We want to find the pressure at which the lattice parameter c of Al3Cu3Ag2 (C2/m) reaches 5.649 Å, within 0.002 Å. To answer this, we run calculations with PET-OMat-S in UPET. The calculations are possible at 0, 2, 4 and 6 GPa and at no other setting.

We begin with a run at 0 GPa, which gives 5.691 Å. So far the result is too high. We know that pressure usually shortens the lattice parameters. This points to 4 GPa, which yields 5.664 Å.

We fit a straight line to the last two runs and find the target at roughly 6.2 GPa. Running at 6 GPa, the nearest available setting, gives 5.649 Å. Since the value is within the tolerance, the search ends.